## On the strain along [0001] under uniaxial stress required for a chosen volume per atom in AlInO3 (R32)

For AlInO3 (R32), the volume per atom is to be brought to 10.91 Å³, within 0.01 Å³, by varying the strain along [0001] under uniaxial stress. Calculations with SevenNet-0 in SevenNet supply the values. No setting other than 0, +0.75, +1.5 and +2.25 % is available for a run.

Run one is made at +0.75 % and gives 10.96 Å³. The current result is too high, and stretching a crystal usually gives it more volume. This points to 0 % as the next setting. The run there gives 10.91 Å³. With the target at 10.91 Å³, the result falls within the tolerance. The search therefore stops.